Using PBEsol in SIESTA, we looked for the share of N replaced by C at which the lattice parameter a of ZrHf5N6 (C2/m) equals 16.5933 Å to within 0.0200 Å. The settings open to us are 0, 33.3, 50, 83.3 and 100 %, and no runs are possible in between.

Starting from 50 %, the result is 16.7922 Å. Because the result is too high and the trend is not yet known, a second calculation follows at 33.3 %, with 16.7136 Å. A straight line through the last two runs reaches the target at about 8 %. The nearest available setting is 0 %, and it gives 16.5968 Å. The result is within the tolerance, which completes the search after three runs.